This part of the data set asks which of 10 crystals that contain silicon has a band gap of 6.626 eV, within 0.200 eV. The band gap is calculated for one candidate at a time with HSE06 in VASP. All crystal structures in this set come from an earlier relaxation with PBEsol.

The table below lists the mean atomic mass of each candidate, which was known before the search began.

```
candidate     structure  mean atomic mass (u)
SiGeSn2O8          Cmm2                  38.8
Y3ScSi6N8O6          Cm                  28.7
HgSiH2O4             Pm                  36.8
ZnSiO3              R-3                  28.3
Mg2Zn2SiGeO8       Imm2                  29.1
Mg4SiGe          P4/mmm                  33.0
ZnSiCS              R3m                  34.4
SiGeO4           I4_1md                  27.5
SiO2             P6_322                  20.0
MgZnSi2O6            R3                  24.2
```

Among crystals that contain silicon, earlier results suggest that the band gap mostly falls as the mean atomic mass rises. The search uses this to choose the next candidate.

ZnSiCS is calculated first, with a result of 1.825 eV. That is below the target. The next candidate therefore has a lower mean atomic mass: SiO2, at 20.0 u, which gives 7.269 eV. The last result is too high, so a crystal with a higher mean atomic mass is next: MgZnSi2O6, whose mean atomic mass is 24.2 u. It gives 6.652 eV. This crystal meets the target of 6.626 eV, which ends the search.